# Finding the biaxial strain in the (001) plane that gives V2Cd2O7 (C2/m) a target effective electron mass

The aim of this search is to find the biaxial strain in the (001) plane at which the effective electron mass of V2Cd2O7 (C2/m) reaches 1.59 mₑ, within 0.01 mₑ. Each run is a PBE calculation in CP2K 2026.2. Runs are available only at the following settings: -3.6, -2.4, -1.2 and 0 %.

The starting point is 0 %, and the result there is 1.44 mₑ. With the first run at the edge of the available settings already too low, the search can only continue in one direction. It proceeds to -1.2 %, where the result is 1.48 mₑ. From the last two runs, a linear estimate puts the target at about -4.5 %. The run is made at -3.6 %, the nearest available setting, and gives 1.59 mₑ. The search is complete after three runs, because this value is within the tolerance.